Which share of As replaced by P gives AlInBiAs (Pmm2) the desired lattice parameter b

We ask at which share of As replaced by P the lattice parameter b of AlInBiAs (Pmm2) reaches 4.3921 Å, within 0.0040 Å. PBEsol calculations in VASP 6.6.1 answer this. Calculations are available only at 0, 25, 50, 75 and 100 %.

The search begins at 0 %, with a result of 4.4095 Å. The search began at an end of the available settings. That result exceeds the target. The next candidate is 25 %, on the only side left. It yields 4.3910 Å. This is within the tolerance of the target, so the search stops.